In this example we had 10 crystals of space group Pa-3 and wanted to find one with a formation energy of -1.54 eV/atom, within 0.04 eV/atom. We calculated the formation energy with PBE in GPAW 26.7.0, one candidate at a time.

We already had the mean atomic mass of all candidates, as shown in the table below.

```
candidate  mean atomic mass (u)
RhSe2                     86.95
SnO2                      50.24
ZnSe2                     74.44
GaSb                      95.74
ReTe2                    147.14
HgSe2                    119.51
CuSe2                     73.83
SrTe2                    114.27
CdSe2                     90.12
PdSe2                     88.12
```

Our choice was guided by earlier results for crystals of space group Pa-3. In those, a higher mean atomic mass had mostly come with a higher formation energy.

Our first calculation was for SrTe2, which gave -1.05 eV/atom.

We were above the target. Following the rule of thumb, we tried PdSe2, whose mean atomic mass of 88.12 u is lower. The result was -0.25 eV/atom.

With PdSe2 the value went the wrong way, even though the rule of thumb said otherwise. The mean atomic mass was clearly not the only factor. We kept searching. We were above the target. Following the rule of thumb, we tried SnO2, whose mean atomic mass of 50.24 u is lower. The result was -1.54 eV/atom.

Its result fell within the tolerance of the target, and we ended the search after three runs.